**Screening films that contain hafnium for a given ionisation energy**

The aim is to find which of 14 films that contain hafnium has an ionisation energy of 7.621 eV, within 0.100 eV. The ionisation energy is calculated for one candidate at a time with PBEsol in VASP 6.6.1.

The following table gives the mean nearest-neighbour distance of every candidate. These values come from earlier calculations.

```
candidate         crystal structure                    film  mean nearest-neighbour distance (Å)
ZrHfO4(010)                  P2_1/c                   7.3 Å                               2.0030
RbHfAgTe3(010)               P2_1/m                   8.3 Å                               2.8575
SrHfO3(100)                    Pnma                  11.5 Å                               2.1003
HfO2(101)                         –   9 Å, O at the surface                               2.0640
HfMoN2O2(110)                  C2/m                  11.2 Å                               1.8663
Zr2HfS6(11-20)                P-3m1                   4.7 Å                               2.4850
HfTiO4(100)                  Pmn2_1                   3.9 Å                               1.8344
BaHfS3(11-20)                  P3m1                   4.4 Å                               2.4776
Hf3Sn3S4O8(010)                   –   7 Å, S at the surface                               2.1117
Zr3Hf2O10(001)                    –  8 Å, Hf at the surface                               1.9922
HfSnO4(100)                    Cmmm                  10.2 Å                               2.0183
Hf3Sn3S10O2(110)                  –   8 Å, O at the surface                               2.3160
HfPt2TeSe5(010)                  Cm                   7.5 Å                               2.4704
Y2HfGeO7(010)                    Cm                   9.3 Å                               1.9030
```

For films that contain hafnium, earlier results indicate that the ionisation energy is mostly lower when the mean nearest-neighbour distance is larger. This rule guided the next choice. For the first candidate, Zr3Hf2O10(001), the result is 5.352 eV. The value is below the target, and HfTiO4(100), with a smaller mean nearest-neighbour distance of 1.8344 Å, is tried next. It gives 7.632 eV. This crystal is therefore the one that was looked for.